For 13 crystals of space group P-6m2, the aim is to find one with a density of states near the Fermi level of 0.962 states/eV per atom (tolerance 0.030 states/eV per atom). The density of states near the Fermi level was obtained one candidate at a time, using r2SCAN+D3(BJ) in GPAW 26.7.0.

Earlier calculations provide volume per atom for all candidates, as summarised below.

<table>
<tr><th>candidate</th><th>volume per atom (Å³)</th></tr>
<tr><td>TaWS4</td><td>18.7</td></tr>
<tr><td>NbGaTe2Se2</td><td>23.9</td></tr>
<tr><td>YTaSe4</td><td>24.8</td></tr>
<tr><td>ReTeS</td><td>21.0</td></tr>
<tr><td>ScNbTe2Se2</td><td>25.8</td></tr>
<tr><td>TiMoS4</td><td>18.4</td></tr>
<tr><td>NbTlTe2Se2</td><td>25.6</td></tr>
<tr><td>TaSnS4</td><td>20.9</td></tr>
<tr><td>NbAlTe2Se2</td><td>24.0</td></tr>
<tr><td>NbInTe2Se2</td><td>25.5</td></tr>
<tr><td>TaMoS4</td><td>18.7</td></tr>
<tr><td>TaAlSe4</td><td>22.1</td></tr>
<tr><td>TiWSe2S2</td><td>19.7</td></tr>
</table>

Since earlier results for crystals of space group P-6m2 show that a higher density of states near the Fermi level is mostly found together with a larger volume per atom, the candidates were chosen accordingly. Starting with NbTlTe2Se2, a value of 1.092 states/eV per atom is found. As the result is above the target, YTaSe4 was chosen next for its smaller volume per atom (24.8 Å³). This gives 1.076 states/eV per atom. The value is too high. A candidate with a smaller volume per atom, NbGaTe2Se2 at 23.9 Å³, was calculated next and yields 1.088 states/eV per atom. With NbGaTe2Se2, the value moved away from the target, which the rule of thumb did not predict. Volume per atom therefore does not account for everything, and more candidates are tried. As the result is above the target, TaAlSe4 was chosen next for its smaller volume per atom (22.1 Å³). This gives 0.974 states/eV per atom. This crystal meets the tolerance and is the one that was looked for.